Our goal is a mean nearest-neighbour distance of 1.988 Å for Mg4ZrTiO8 (C2/m), within 0.001 Å, and the setting we can change is the strain along [001] under uniaxial stress. We find it by running PBEsol calculations in VASP. To answer this, we work with a short list of settings: 0, +1.5, +3 and +4.5 %. No other settings can be used for the runs.

Our first calculation is at +4.5 %, and the result is 1.999 Å. At this point the result is too high. Here a basic fact helps us: stretching a crystal usually moves its atoms apart. Following it, we choose +1.5 % for the next run and obtain 1.993 Å.

A straight line through the last two runs reaches the target at about -1.0 %. The nearest setting available is 0 %, and it gives 1.988 Å. That result lies within the tolerance, and we can stop here. The search took three runs.